Searching crystals of space group P3m1 for a wanted minimum optical phonon frequency

Which of 9 crystals of space group P3m1 has a minimum optical phonon frequency of 23.0 cm⁻¹, within 2.0 cm⁻¹? We calculate the minimum optical phonon frequency for one candidate at a time, with SevenNet-0 in SevenNet 0.13.0. From earlier calculations we already know the bulk modulus for each candidate:

```
candidate,bulk modulus (GPa)
Zr3Ni2RuSi3,137
TiNb2Co8Mo,210
MgZn2SeS2,60
Al2GaBAs4,67
AlCuIr,197
ScGaIn4N6,124
YScN2,125
Al2Ga3InSb6,42
CoNiPtSi6,163
```

In earlier results for crystals of space group P3m1, the minimum optical phonon frequency mostly rises with the bulk modulus, so a higher bulk modulus points to a higher minimum optical phonon frequency. This guides our choice. First comes MgZn2SeS2: 33.3 cm⁻¹. The result is above the target, so we move to a lower bulk modulus. The crystal Al2Ga3InSb6, at 42 GPa, gives 24.1 cm⁻¹. That is close enough to the target of 23.0 cm⁻¹, so this crystal is the answer.